At which biaxial strain in the (0001) plane does Ge2Bi2Te5 (P-3m1) reach a volume per atom of 30.41 Å³, within 0.04 Å³? r2SCAN+rVV10 calculations in VASP 6.6.1 answer this. Runs can be made at -2.4, -1.6, -0.8 and 0 % only.

At 0 %: 31.18 Å³.

Stretching a crystal usually gives it more volume. With the value too high, the search moves to -0.8 %, which gives 30.92 Å³.

A straight line through the last two runs reaches the target near -2.37 %. The nearest available setting, -2.4 %, gives 30.38 Å³.

This is within the tolerance of the target, so the search ends.